### Finding the share of Bi replaced by Sb at which Bi2Se3 (single layer) reaches a target band gap

Finding the share of Bi replaced by Sb at which the band gap of Bi2Se3 (single layer) is 0.89 eV, within 0.02 eV, took several optB88-vdW calculations in CP2K, which I describe below. Bear in mind that the calculations can be set up at 0, 16.7, 66.7, 83.3 and 100 % and at no other settings.

The first run, at 0 %, gave 0.93 eV.

Because the run at the end of the range already gave too high a value, the remaining candidates all lay on one side of it. Of those, 66.7 % was next, and it gave 0.69 eV.

On a straight line through the previous two points the target falls at about 11 %. Taking the nearest setting, 16.7 %, gave 0.84 eV.

The search ended without a match. The target of 0.89 eV lies between the results for the neighbouring settings 0 % and 16.7 %, but neither comes within the tolerance. 0 % is the closer one, giving 0.93 eV. Interpolating linearly between the two, the target would be reached at about 7 %.